# LiNbO3 (C2/c) and the thickness of a film with (001) faces needed for a target surface energy

We look for the thickness of a film with (001) faces that brings the surface energy of LiNbO3 (C2/c) to 1.633 J/m², within 0.030 J/m², using PBEsol calculations in the unnamed plane-wave code. Each candidate setting must come from this list: 4.9, 9.8, 14.7 and 19.6 Å.

The search opens at 19.6 Å with a result of 2.273 J/m². No setting lies past the first one, and that first run gives a value that is too high. The search therefore turns to the remaining side and tries 14.7 Å, which produces 2.272 J/m². The direction is right, the distance not yet. At 4.9 Å, the value is 1.636 J/m². This result lies close enough to the target of 1.633 J/m², and the search ends after three runs.

Here are all the runs, in the order they were made.

| thickness (Å) | surface energy (J/m²) |
|---|---|
| 19.6 | 2.273 |
| 14.7 | 2.272 |
| 4.9 | 1.636 |